The aim was to find the biaxial strain in the (11-20) plane at which the in-plane stress of Ba2ZrVS6 (P-3m1) reached -0.590 GPa, within 0.100 GPa. Calculations with PBE in VASP were used to answer this. Calculations could be carried out only at -1.5, -0.75, +0.75 and +1.5 %.

The first run, at +1.5 %, gave 1.145 GPa. The run left the value too high. As more stretching needs more tensile stress, the setting was moved to +0.75 %, and the result was 0.606 GPa. Following a straight line through the last two points, the target was expected at about -0.91 %. The next run, at -0.75 %, gave -0.653 GPa. The tolerance was met at this point, and the search ended.